# Search among crystals of three elements for a target elastic constant C11

Aim: among 13 crystals of three elements, find one with an elastic constant C11 of 486 GPa (tolerance 20 GPa). Each candidate is calculated in turn with SevenNet-l3i5, using SevenNet. From previous calculations, the mean nearest-neighbour distance of each candidate is as follows.

```
candidate                  mean nearest-neighbour distance (Å)
NaLiS (half-Heusler)                                    2.6848
TaVO4 (I-4m2)                                           2.0045
Zn3AsP (P-6m2)                                          2.4284
Nb4CN3 (Pm-3m)                                          2.2314
TaMoN2 (P-3m1)                                          2.2304
LiCuCl2 (P4/mmm)                                        2.5247
Ta2BP (R-3m)                                            2.3489
ScGa3O6 (R3)                                            1.9628
MnAg2Sn (Heusler)                                       2.9006
MgSnAs2 (R3m)                                           2.6142
CsHgF3 (cubic perovskite)                               2.5266
Pd2BC2 (I4/mmm)                                         1.7042
Ni8Si7Ge (R3)                                           2.3686
```

In earlier results for crystals of three elements, a lower elastic constant C11 was mostly found together with a larger mean nearest-neighbour distance. This steers the choice.

1. Began with Nb4CN3 and got 544 GPa.
2. That is above the target. Moved to a larger mean nearest-neighbour distance with Ni8Si7Ge, at 2.3686 Å. Result: 227 GPa.
3. Going to a smaller mean nearest-neighbour distance because the value is too low: Ta2BP, mean nearest-neighbour distance 2.3489 Å, result 284 GPa.

Search finished after three runs with no match. On the present results and the search rule, the mean nearest-neighbour distance wanted lies between 2.2314 Å and 2.3489 Å. The untried candidates all fall outside that range. Of those calculated, Nb4CN3 came closest, at 544 GPa.